The mean nearest-neighbour distance of MoP (WC type) is to be brought to 2.404 Å, within 0.001 Å, by choosing the thickness of a film with (11-20) faces. PBEsol calculations in the unnamed plane-wave code are used. The possible settings are 6.4, 8, 9.6 and 11.2 Å. Values between them were not calculated.

A first calculation at 6.4 Å yields 2.391 Å. A result that is too low at an extreme setting leaves settings on one side only. The search therefore continued with 8 Å. This run gave 2.398 Å. The target is still further on. The next run is made at 9.6 Å. It gives 2.404 Å. This is within the tolerance, and the search ended.